# Target transverse strain for Pb6Te2Se3S (Pm), varying the strain along [001] under uniaxial stress

The question is at which strain along [001] under uniaxial stress the transverse strain of Pb6Te2Se3S (Pm) comes to 0.530 %, within 0.100 %. It is settled by PBEsol calculations run in VASP. Runs are possible only at -3, -1.5, +1.5 and +3 %.

The first run, at +3 %, gives -1.003 %.

A crystal that is stretched in one direction usually shrinks across it. With the current value too low, that points to +1.5 %, which gives -0.520 %.

A linear estimate from the last two runs points to about -1.8 %. The closest available setting, -1.5 %, gives 0.528 %.

The search ends with this run, as the result lies within the tolerance.